This section searches 9 crystals of 5 elements for one with a bulk modulus of 145.48 GPa, within 3.00 GPa, calculating one candidate at a time with PET-OMAD-S in UPET. For each candidate, earlier calculations provide the volume per atom:

```
candidate            volume per atom (Å³)
Na2Co4CuAgO8 (P-1)                    9.6
MgZnSi2Sb2As2 (C2)                   25.3
GaIn4Sb3AsP (Cm)                     30.0
ScNbSiGeTe8 (Cm)                     27.2
ZnCuAgSnTe4 (Aem2)                   29.7
Al2In2SbAs2N (Pmm2)                  22.5
Hf4ZnAlGa5Ag (P-1)                   16.5
MgZn4HgSe2S4 (Cm)                    21.7
SrCa3Zn2W2O12 (P1)                   11.8
```

Since earlier results for crystals of 5 elements show a lower bulk modulus mostly where the volume per atom is larger, the candidates are chosen with this in mind.

Starting with GaIn4Sb3AsP, the calculation gives 48.51 GPa.

The next candidate, SrCa3Zn2W2O12, has a smaller volume per atom (11.8 Å³), as the last result was too low. It gives 146.65 GPa.

SrCa3Zn2W2O12 meets the target with 146.65 GPa, after two runs.